# Tuning the uniaxial stress of LaAlO3 (cubic perovskite) by strain along [111] under uniaxial stress

We search for the strain along [111] under uniaxial stress that brings the uniaxial stress of LaAlO3 (cubic perovskite) to 11.484 GPa. The tolerance is 1.000 GPa. All runs use LDA in Quantum ESPRESSO 7.5. The settings available for runs are -3, -1.5, +1.5 and +3 %, and no others.

First run: at -3 %, the value is -13.039 GPa.

The current value is too low. The next setting follows from physics, because more stretching needs more tensile stress. We choose +1.5 %. It yields 5.834 GPa.

The last two runs, joined by a straight line, hit the target near +2.8 %. The closest available setting is +3 %, which gives 11.228 GPa.

The tolerance is met, so the search ends. It took three runs in total.